This search covers 12 films that contain tellurium. We seek an ionisation energy of 4.75 eV within 0.06 eV. Each candidate is calculated in turn with PBE in VASP 6.6.1. Earlier calculations provide the following values of band gap.

| candidate | crystal structure | film | band gap (eV) |
|---|---|---|---|
| Mg3Te2Se(10-10) | P6_3mc | 11.7 Å | 2.137 |
| Hg5Te2Se2S(11-20) | R3m | 9.0 Å | 0.673 |
| InCuTe2(010) | C2/m | 4.1 Å | 1.524 |
| CdPbTe2(10-10) | R-3m | 6.5 Å | 0.624 |
| ScCoTe(110) | half-Heusler | 4.3 Å | 0.219 |
| Zn4TeS3(10-10) | – | 13 Å, Te at the surface | 0.761 |
| Hg2TeSe(11-20) | R3m | 4.6 Å | 1.174 |
| Mg2TeSe(10-10) | – | 7 Å, Se at the surface | 1.565 |
| YCuTeO(11-20) | P3m1 | 8.0 Å | 1.704 |
| Na2Li4Te3(110) | – | 8 Å, Li at the surface | 2.064 |
| Sn2TeSe(11-20) | R-3m | 4.4 Å | 1.093 |
| CsLiTeO4(100) | I-4 | 9.1 Å | 2.636 |

In earlier results for films that contain tellurium, a higher ionisation energy mostly comes with a larger band gap. Candidates are chosen with this in mind.

A first calculation, for Hg2TeSe(11-20), gives 5.24 eV. Since the value is too high, we try Zn4TeS3(10-10). Its band gap of 0.761 eV is smaller. The result is 4.44 eV. A linear estimate from the last two results points to a band gap near 0.921 eV. The closest remaining candidate is Sn2TeSe(11-20) (1.093 eV). Its result is 4.77 eV. This crystal is the one sought, and the search stops.